To find a crystal with a formation energy of -0.73 eV/atom within 0.07 eV/atom among 11 crystals of space group P2/m, candidates are calculated one after another with r2SCAN in VASP. Earlier calculations provide the mean nearest-neighbour distance of all candidates, as summarized below.

| candidate | mean nearest-neighbour distance (Å) |
|---|---|
| Y6ScGaN8 | 2.354 |
| Ta8NbWC10 | 2.221 |
| Ga3SbAs2 | 2.686 |
| HfPtTe2Se2 | 2.642 |
| TaNb4Ru5 | 2.642 |
| NbW2Mo | 2.754 |
| Y5InN6 | 2.412 |
| ScAg2AsS4 | 2.629 |
| WMo3 | 2.731 |
| YScIn2N4 | 2.320 |
| Pb8TeSe6S | 3.077 |

The choice is guided by earlier results for crystals of space group P2/m: in these, a larger mean nearest-neighbour distance mostly comes with a higher formation energy. Pb8TeSe6S comes first and gives -0.65 eV/atom. This is too high, so a crystal with a smaller mean nearest-neighbour distance is next: NbW2Mo, with 2.754 Å. It gives -0.06 eV/atom. Contrary to the rule of thumb, NbW2Mo takes the value further from the target, which shows that the mean nearest-neighbour distance alone does not decide it. The search goes on. With the result above the target, the search moves to a smaller mean nearest-neighbour distance and takes Y5InN6 (2.412 Å), which gives -1.68 eV/atom. Joining the last two points by a straight line gives about 2.613 Å as the mean nearest-neighbour distance for the target. Among those left, ScAg2AsS4 at 2.629 Å is nearest, with a result of -0.74 eV/atom. This crystal is the one sought, which ends the search after four runs.